**Target volume per atom in crystals of space group Cmc2_1**

The question is which of 11 crystals of space group Cmc2_1 reaches a volume per atom of 28.027 Å³, with a tolerance of 0.900 Å³. Candidates are calculated individually with MACE-MPA-0 in MACE. Known values of mean atomic mass for all candidates are listed here.

| candidate | mean atomic mass (u) |
|---|---|
| Mg3Ti2O7 | 23.39 |
| SiSb2O5 | 43.95 |
| NbSi2C3 | 30.85 |
| Ba2PbAs2 | 126.34 |
| Sr2YInSe5 | 85.98 |
| ScIn2N3 | 52.77 |
| Mg3Hf2O7 | 45.16 |
| ZrGeTe4 | 112.38 |
| Mg3Zr2O7 | 30.61 |
| TaAlO4 | 45.32 |
| Na2GeS3 | 35.80 |

In earlier results for crystals of space group Cmc2_1, the mean atomic mass and the volume per atom mostly rise together: a higher mean atomic mass comes with a larger volume per atom. This is used to select candidates.

The first candidate is Mg3Hf2O7, with a volume per atom of 11.627 Å³.

The result is too low, so the next candidate has a higher mean atomic mass: ZrGeTe4, at 112.38 u. It gives 33.152 Å³.

Joining the two most recent results by a straight line indicates a mean atomic mass of about 96.38 u. Among those left, Sr2YInSe5 (85.98 u) lies nearest and gives 28.440 Å³.

The result matches the target of 28.027 Å³ within the tolerance, so this crystal is the one sought.